# Selecting crystals of space group P-1 by their formation energy

Among 15 crystals of space group P-1, we searched for one with a formation energy of -0.40 eV/atom to within 0.09 eV/atom. Each candidate was calculated in turn with PBEsol as implemented in VASP. Earlier calculations provide the mean nearest-neighbour distance for every candidate. These values are given in the following table.

```
candidate	mean nearest-neighbour distance (Å)
In8SiGeO16	1.98
Zr7P4O8	2.19
In2PO5	1.77
Tl2SiSe3	2.54
Li9Al4	2.68
Tl2SnSe3	2.73
Ca4ZrHf3Te12	2.90
Zr7As4O8	2.21
Ba3Sn2B6O16	1.62
Ca2MgAs2H4O10	1.56
ZrHfGe2O8	1.92
K4TiO4	2.19
Sc3Al2InN6	2.11
Zr7N4O8	2.09
V2GaInO8	1.82
```

The search is guided by a trend seen in earlier results for crystals of space group P-1. In these, a larger mean nearest-neighbour distance is mostly accompanied by a higher formation energy.

1. The first calculation, for V2GaInO8, gave -2.12 eV/atom.
2. Since the value was below the target, we chose a crystal with a larger mean nearest-neighbour distance. The choice was Li9Al4, at 2.68 Å, which gave -0.15 eV/atom.
3. A straight line through the last two results puts the target at a mean nearest-neighbour distance of about 2.57 Å. Of the remaining candidates, Tl2SiSe3 comes nearest, at 2.54 Å, and it gave -0.43 eV/atom.

It is therefore the crystal that was looked for. The search required three runs.